## Selection of a crystal with a given minimum optical phonon frequency from crystals that contain zinc

The question is which of 13 crystals that contain zinc has a minimum optical phonon frequency of 100 cm⁻¹, within 3 cm⁻¹. The minimum optical phonon frequency is calculated for one candidate at a time with PBEsol in the unnamed plane-wave code. The bulk modulus of each candidate, known from earlier calculations, is listed in the table below.

```
candidate    structure  bulk modulus (GPa)
ZnCdHgSe3         P3m1                  54
ZrTiZn2O6           R3                 193
ThZn2           P6/mmm                  85
MgZnCd2S4           Pm                  63
Zn3HgTe2Se2       P3m1                  52
Zn5Cd2Se7          R3m                  60
Zn3Te2Se         I-4m2                  54
ScZnAu            Cmcm                 112
ZnHgSeS            R3m                  62
ZnPdRuPb          P4mm                 151
ZnIn2Ni          P-3m1                  77
MgZn4O5            R3m                 139
ZnAl7           P4/mmm                  82
```

Earlier results for crystals that contain zinc show that those with a higher bulk modulus mostly have a higher minimum optical phonon frequency. This was used to guide the choice of candidates.

1. For ZnAl7, the first candidate, a minimum optical phonon frequency of 108 cm⁻¹ is calculated.
2. Since the value is too high, a lower bulk modulus is looked for. ZnIn2Ni (77 GPa) is chosen and gives 101 cm⁻¹.

Since the result lies within the tolerance of the target, the search among the crystals is ended here, after two runs.